The volume per atom of MgS (P6_3mc) should come to 22.666 Å³, within 0.050 Å³. Runs with PBE+D3(BJ) in VASP search for the biaxial strain in the (0001) plane that gives it. Settings are limited to -2, -1, 0, +1 and +2 %.

At 0 %, the first run gives 22.210 Å³.

Because stretching a crystal usually gives it more volume, a value that is too low points to +2 % as the next setting. It gives 22.696 Å³.

The result is within tolerance, which ends the search after two runs.